Selecting a crystal by surface energy from films with (110) faces

Among 13 films with (110) faces, we look for one whose surface energy equals 0.463 J/m², within 0.080 J/m², calculating one candidate after another with PBEsol in VASP. Earlier calculations give the mean nearest-neighbour distance of each candidate, as listed below.

| candidate | crystal structure | film | mean nearest-neighbour distance (Å) |
|---|---|---|---|
| RbKIBr(110) | P4/mmm | 10.4 Å | 3.4219 |
| Ni2Mo(110) | Immm | 4.2 Å | 2.4450 |
| HfC(110) | zinc blende | 10.6 Å | 2.1150 |
| Cs2SnCl6(110) | Fm-3m | 11.0 Å | 2.6938 |
| SrLi4N2(110) | I4_1/amd | 4.0 Å | 1.9885 |
| In2Si2O7(110) | C2/m | 5.2 Å | 1.7253 |
| CsI(110) | rock salt | 5.4 Å | 3.6472 |
| CoNiCu2(110) | Pmmm | 6.1 Å | 2.4013 |
| ScBi(110) | rock salt | 8.4 Å | 2.9285 |
| DyMg(110) | CsCl type | 5.3 Å | 3.2268 |
| AgInTe2(110) | I-42d | 6.8 Å | 2.7290 |
| CdS(110) | zinc blende | 6.2 Å | 2.4737 |
| Sn4Pb2Te3Se3(110) | P2/m | 3.8 Å | 2.7616 |

Earlier results for films with (110) faces show that those with a larger mean nearest-neighbour distance mostly have a lower surface energy. This guides the choice of the next candidate.

For the first candidate, AgInTe2(110), the calculation yields a surface energy of 0.288 J/m².

The result lies below the target. We move to a smaller mean nearest-neighbour distance and take Cs2SnCl6(110) (2.6938 Å), which yields 0.097 J/m².

The result for Cs2SnCl6(110) moves away from the target, against the rule of thumb, so the mean nearest-neighbour distance does not decide the outcome alone. The search continues. Since the value is too low, the next choice is Ni2Mo(110), with a smaller mean nearest-neighbour distance of 2.4450 Å. The calculation returns 2.462 J/m².

This is too high, so the next candidate has a larger mean nearest-neighbour distance: CdS(110), at 2.4737 Å. It gives 0.458 J/m².

This meets the target of 0.463 J/m², and the search stops after four runs.